# Required strain along [111] under uniaxial stress for a target mean nearest-neighbour distance in MgO (rock salt)

We need the strain along [111] under uniaxial stress that brings the mean nearest-neighbour distance of MgO (rock salt) to 2.130 Å, within 0.001 Å. Runs are made with rigid-ion Morse in LAMMPS 22 Jul 2025. We can run at 0, +0.75, +1.5 and +2.25 % and at no other setting.

We begin at 0 % and get 2.120 Å.
The value so far is too low. Since stretching a crystal usually moves its atoms apart, the next setting is +1.5 %. It gives 2.126 Å.
By a straight line through the last two results, the target lies at about +2.50 %. Closest setting: +2.25 %. It gives 2.129 Å.
This is within the tolerance. The search ends after three runs.